The question is which of 14 crystals that contain potassium has a band gap of 7.172 eV, within 0.300 eV. The band gap is calculated one candidate at a time with PBE in FLEUR MaX-R8.1. The geometries used here come from an earlier relaxation with PBEsol.

Below, the candidates are listed with their known mean atomic mass.

```
candidate   structure  mean atomic mass (u)
KTiCuN2         P-4m2                    36
K2TiCl6         Fm-3m                    38
RbKPtCl6        F-43m                    59
K3Br2Cl         P-6m2                    52
KLuS2            R-3m                    70
KCdSb          P4/nmm                    91
K2NaAlF6        Fm-3m                    24
KZn2Ga          F-43m                    60
K2SiF6          Fm-3m                    24
K6NCl3          Fm-3m                    35
K3Bi            Fm-3m                    82
K3Sb            Fm-3m                    60
KLuIrO4          I4mm                    67
CsKInAgCl6      F-43m                    61
```

Within crystals that contain potassium, the mean atomic masses and band gaps from earlier results mostly move in opposite directions. A higher mean atomic mass thus points to a smaller band gap. This guides which candidate is tried next.

1. The first candidate is K6NCl3. Its band gap comes out as 0.000 eV.
2. The result falls short of the target. So we choose K2NaAlF6, whose mean atomic mass is lower at 24 u. Its result is 7.186 eV.

This crystal meets the requirement. The search ends after two runs.